# Dependence of the band gap of Na4SrTe2F2 (P4/mmm) on pressure

Question: at which pressure does the band gap of Na4SrTe2F2 (P4/mmm) reach 0.57 eV, within 0.02 eV? The answer is obtained from r2SCAN+D3(BJ) calculations in GPAW 26.7.0. Calculations are available only at 0, 1, 2 and 4 GPa.

An initial calculation at 0 GPa gives 0.90 eV.

The value from the first run, taken at the outermost setting, was too high. This left one side of the range open, and 2 GPa was tried next, with the result 0.57 eV.

This is within the tolerance of the target, and the search ends.